## Crystals that contain sulfur with a prescribed density

Which of the 10 crystals that contain sulfur has a density of 6.59 g/cm³, within 0.10 g/cm³, is found by calculating candidates in turn with PBE+D3(BJ) in GPAW 26.7.0.

The table below gives the known mean atomic mass of each candidate.

| candidate | mean atomic mass (u) |
|---|---|
| Ga8Te2Se5S (P3m1) | 77 |
| PtS2 (P6_3/mmc) | 86 |
| NbWMoS6 (Cm) | 63 |
| TaNbSe2S2 (C2/m) | 83 |
| GaS (P6_3mc) | 51 |
| NbW3Se6S2 (Pm) | 99 |
| W3MoSe7S (P3m1) | 103 |
| NbReMo2S8 (P-6m2) | 61 |
| NbS2 (CdI2 type) | 52 |
| Ga4Au4Se5S3 (P3m1) | 97 |

The choice is guided by earlier results for crystals that contain sulfur: in these, a higher mean atomic mass mostly comes with a higher density.

For NbReMo2S8, the first candidate, the calculated density is 5.74 g/cm³.

The value is below the target. The next candidate, NbWMoS6, has a higher mean atomic mass of 63 u and yields 5.97 g/cm³.

Too low. Next is a crystal with a higher mean atomic mass, namely Ga8Te2Se5S (77 u), which gives 5.02 g/cm³.

Against expectation, Ga8Te2Se5S moved the result away from the target. The mean atomic mass alone does not determine the outcome. The search goes on. Since the value is below the target, we move to a higher mean atomic mass and take Ga4Au4Se5S3, whose mean atomic mass is 97 u. The result is 6.59 g/cm³.

The tolerance is met, and the search ends with this crystal.